For Ru2Bi2O7 (Fd-3m), the biaxial strain in the (110) plane is sought at which the mean nearest-neighbour distance amounts to 2.0082 Å, with a tolerance of 0.0009 Å. Calculations with LDA in GPAW 26.7.0 serve to find it. The settings open to calculation are restricted to -1.5, -1, -0.5 and 0 %.

A first calculation is made at 0 %, giving 2.0208 Å. The value obtained so far is too high. Since stretching a crystal usually moves its atoms apart, the next run is made at −0.5 %, which gives 2.0162 Å. From a straight line through the two most recent results, the target is expected at about −1.37 %. At −1.5 %, the closest setting available, 2.0065 Å is obtained. The results at −1.5 % and −0.5 % bracket the target. A run is therefore made at −1 %, between them, and yields 2.0112 Å. Between −1.5 % and −1 %, which are adjacent among the available settings, the result passes through the target of 2.0082 Å. Neither setting, however, gives a value within the tolerance. The nearest value, 2.0065 Å, is found at −1.5 %, and a straight line between the two results meets the target at about −1.32 %.